# Choice of uniaxial strain along z for a required minimum direct gap in SiC (wurtzite)

The minimum direct gap of SiC (wurtzite) depends on the uniaxial strain along z. Target: 4.01 eV, tolerance 0.01 eV. Each run is a PBEsol calculation in the unnamed code. Results can be obtained only for 0, +0.6, +1.8, +2.4 and +3 %.

First run, at 0 %: 3.86 eV.

Too low on the first run, which used an end setting. The remaining settings all lie on one side. Next: +1.8 %. Result: 3.96 eV.

Moving the right way, but not yet there. Next run: +2.4 %. It gives 4.00 eV.

The target was 4.01 eV. This result is within the tolerance, so the search stops.